## Screening crystals that contain barium for a chosen value of the mean nearest-neighbour distance

We have 14 crystals that contain barium and want one with a mean nearest-neighbour distance of 2.2025 Å, give or take 0.0300 Å. The mean nearest-neighbour distance is obtained from LDA calculations in Quantum ESPRESSO, for one candidate after another. The candidates and their known mean atomic masses are as follows.

\begin{tabular}{lr}
\hline
candidate & mean atomic mass (u) \\
\hline
BaZrGe2 (Pmn2\_1) & 93.45 \\
BaS (rock salt) & 84.70 \\
Ba3CdF8 (Pm-3m) & 56.37 \\
BaSi2 (CdI2 type) & 64.50 \\
BaNaZrNbO6 (F-43m) & 44.04 \\
BaS2 (C2/c) & 67.15 \\
BaSrZr2O6 (Amm2) & 50.34 \\
BaB6 (Pm-3m) & 28.88 \\
BaCd3O4 (Pm-3m) & 67.32 \\
Ba2TiSnO6 (P4/mmm) & 53.72 \\
BaFe2S3 (Cmcm) & 57.53 \\
BaNaZrBiO6 (F-43m) & 55.65 \\
BaHF (half-Heusler) & 52.45 \\
BaPd2 (cubic Laves) & 116.72 \\
\hline
\end{tabular}

For crystals that contain barium, previous results suggest that the mean nearest-neighbour distance is mostly larger where the mean atomic mass is higher. The choice is guided by this.

1. For the first candidate, BaSi2, the calculation gives 2.6766 Å.
2. That is too high, so next we take a crystal with a lower mean atomic mass: BaB6, whose mean atomic mass is 28.88 u. It gives 1.9248 Å.
3. From a straight line through the last two results, the target should lie at a mean atomic mass of about 42.04 u. Among the remaining crystals, BaNaZrNbO6 is closest with 44.04 u. Its result is 2.1619 Å.
4. A straight line through the last two results puts the target at a mean atomic mass of about 46.64 u. Of the candidates left, BaSrZr2O6 comes nearest (50.34 u), and it gives 2.1843 Å.

This result is within the tolerance of the target value, so the search stops, having needed four runs.